**Density of states near the Fermi level of V (bcc) as a function of share of V replaced by Ta**

This search varies the share of V replaced by Ta for V (bcc). The target is a density of states near the Fermi level of 1.285 states/eV per atom, give or take 0.020 states/eV per atom. The calculations use PBE in Quantum ESPRESSO 7.5. All structures come from an earlier relaxation with PBEsol. We can run at 0, 25, 50, 75 and 100 %. No other settings are possible.

The first run, at 0 %, gives 1.573 states/eV per atom.

The first run at an extreme setting gave a value that was too high. This leaves settings on one side only. We therefore try 25 %. The result is 1.547 states/eV per atom.

The last change was in the right direction. It was too small, so 50 % comes next. It yields 1.522 states/eV per atom.

The value moved toward the target but did not reach it. A run further on, at 75 %, gives 1.401 states/eV per atom.

A straight line through the two latest points suggests 99 %. Running at 100 %, as close as the settings allow, gives 1.273 states/eV per atom.

This result meets the target. The search stops after five runs.